For ZrTaNb2N4 (P3m1), the question is which biaxial strain in the (0001) plane brings the volume per atom to 10.6 Å³, within 0.1 Å³. This is answered by calculations with r2SCAN in VASP. Runs are limited to -2.4, -1.2, 0, +1.2 and +2.4 %, and no intermediate settings are available.

We begin at 0 %, which gives 11.0 Å³. So far the value is too high. It is known that stretching a crystal usually gives it more volume. The search therefore moves to -1.2 %, which gives 10.8 Å³. From the last two runs, a linear estimate puts the target at roughly -2.4 %. The run at -2.4 %, the nearest available setting, gives 10.6 Å³. The result is within the tolerance of the target value, so no further runs are needed.